The lattice parameter a is calculated with PBEsol in VASP 6.6.1 for one candidate at a time, until one of 9 crystals with the fluorite structure gives 6.1807 Å within 0.0800 Å. The following table gives the mean atomic mass of each candidate, known in advance.

```
candidate  mean atomic mass (u)
SnS2                       60.9
SnO2                       50.2
VH2                        17.7
AgO2                       46.6
OF2                        18.0
SnSe2                      92.2
BaF2                       58.4
CO2                        14.7
ZrH2                       31.1
```

The choice is guided by a trend seen in earlier results for crystals with the fluorite structure: the mean atomic mass and the lattice parameter a mostly rise together.

For AgO2, the first candidate, the lattice parameter a comes out as 5.0688 Å.

Since the value is too low, SnS2 is calculated next for its higher mean atomic mass of 60.9 u. The result is 6.3891 Å.

The linear estimate based on the last two results is a mean atomic mass of 58.6 u. BaF2, with 58.4 u, is the closest candidate left, and 6.1756 Å is obtained.

This crystal is therefore the one that was sought, and the search ends.